## Which of the crystals that contain sulfur has the wanted maximum zone-centre phonon frequency without LO shift

Which of 14 crystals that contain sulfur has a maximum zone-centre phonon frequency without LO shift of 328.1 cm⁻¹, within 8.0 cm⁻¹? The maximum zone-centre phonon frequency without LO shift is calculated for one candidate at a time with rev-vdW-DF2 in VASP. The volume per atom of each candidate is known from earlier calculations. The table lists it.

| candidate | structure | volume per atom (Å³) |
|---|---|---|
| SnS2 | CdI2 type | 23.005 |
| CdS | NiAs type | 20.676 |
| Hg2SeS | Amm2 | 23.809 |
| ZrPtSe2S2 | Pm | 21.794 |
| Hf2Si2SeS | P4mm | 17.312 |
| HfS2 | CdI2 type | 21.960 |
| WMoTeS3 | Pm | 19.989 |
| Pb2SeS | Amm2 | 27.369 |
| MoSeS | P3m1 | 18.877 |
| Ca2SO | P-4m2 | 17.428 |
| GeSnS2 | P4mm | 23.204 |
| BiSbS3 | R3m | 25.175 |
| ZnHgS2 | P-3m1 | 23.041 |
| MoTeS | R3m | 21.018 |

Earlier results for crystals that contain sulfur show that a larger volume per atom mostly goes with a lower maximum zone-centre phonon frequency without LO shift. This guides the choice among the candidates.

The search starts with GeSnS2, whose maximum zone-centre phonon frequency without LO shift is 204.5 cm⁻¹. The result is below the target, so a crystal with a smaller volume per atom comes next. This is MoSeS, with 18.877 Å³. Its result is 377.4 cm⁻¹. A linear estimate from the last two results gives a volume per atom of about 20.111 Å³. The nearest remaining candidate is WMoTeS3, with 19.989 Å³. Its result is 418.7 cm⁻¹. The result for WMoTeS3 moved away from the target, against the rule of thumb. So the volume per atom is not all that counts. The search goes on. Over target, so larger volume per atom next. Candidate ZnHgS2, volume per atom 23.041 Å³. Result: 249.0 cm⁻¹. Joining the last two results with a straight line gives a target volume per atom of about 21.618 Å³. Next is ZrPtSe2S2, the closest left at 21.794 Å³. It gives 375.7 cm⁻¹. The linear estimate from the last two results is a volume per atom of about 22.262 Å³. Among the remaining candidates, HfS2 is nearest, with 21.960 Å³. The result is 328.4 cm⁻¹. This is the crystal that was sought. The search ends.